**Finding the pressure at which VPt (Pmma) reaches a target lattice parameter b**

This section asks which pressure gives VPt (Pmma) a lattice parameter b of 2.6553 Å, within 0.0010 Å, and answers it with r2SCAN calculations in VASP. Calculations can be done at 0, 2.5, 5 and 10 GPa and at no other setting.

The first value, obtained at 0 GPa, is 2.6834 Å.
It is known that pressure usually shortens the lattice parameters. With the current value too high, the search continues at 2.5 GPa, which yields 2.6756 Å.
The last two runs, joined by a straight line, point to about 9.0 GPa. At 10 GPa, the nearest setting available, the result is 2.6547 Å.
With this value the target of 2.6553 Å is met, and no further run is needed.